Calculations with MACE-MPA-0 in MACE 0.3.16, one candidate at a time, should find which of 10 crystals with the Heusler structure that contain ruthenium has a lattice parameter a of 5.86 Å within 0.02 Å.

The known mean atomic mass of all candidates appears in the following table.

\begin{tabular}{lr}
\hline
candidate & mean atomic mass (u) \\
\hline
LiGa2Ru & 61.9 \\
TaAgRu2 & 122.7 \\
FeRu2Sn & 94.2 \\
FeRu2Si & 71.5 \\
TiAlRu2 & 69.2 \\
FeNi2Ru & 68.6 \\
AlCo2Ru & 61.5 \\
Al2CoRu & 53.5 \\
MnRu2Sn & 93.9 \\
Co2RuSi & 61.8 \\
\hline
\end{tabular}

Earlier results for crystals with the Heusler structure that contain ruthenium show that those with a higher mean atomic mass mostly have a larger lattice parameter a, and this guides the choice of the next candidate.

The search starts with MnRu2Sn, whose lattice parameter a comes out as 6.25 Å. A lower mean atomic mass should bring the value down, so we try AlCo2Ru (61.5 u) and find 5.85 Å. AlCo2Ru reaches 5.85 Å, close enough to 5.86 Å, and so ends the search after two runs.